### Biaxial strain in the (001) plane as a control parameter for the volume per atom of Zr4As4C (I4/mmm)

The aim here is to find the biaxial strain in the (001) plane at which the volume per atom of Zr4As4C (I4/mmm) equals 27.369 Å³ to within 0.060 Å³. The calculations use PET-MAD-S 1.6 as implemented in UPET. Calculations are available only at 0, +1.5, +3 and +4.5 %.

Beginning at +3 %, the calculation returns 27.000 Å³.

So far the value is too low. It is known that stretching a crystal usually gives it more volume. The next run accordingly used +4.5 % and obtained 27.404 Å³. The value falls within the tolerance, which ends the search after two runs.